At which strain along [100] under uniaxial stress does the volume per atom of HfTi2WO8 (Cmmm) reach 10.972 Å³, within 0.010 Å³? Calculations with r2SCAN in the unnamed code answer this. The search is limited to the settings -3, -2, -1 and 0 %, since runs are possible there and nowhere else.

A first run at 0 % gives 11.199 Å³. So far the result is too high. It is known that stretching a crystal usually gives it more volume. This points to -2 % as the next setting, which gives 11.046 Å³. A straight line through the last two points crosses the target at about -3.0 %. Of the available settings, -3 % is nearest. It gives 10.971 Å³. That lies within the tolerance around the target of 10.972 Å³. The search stops here.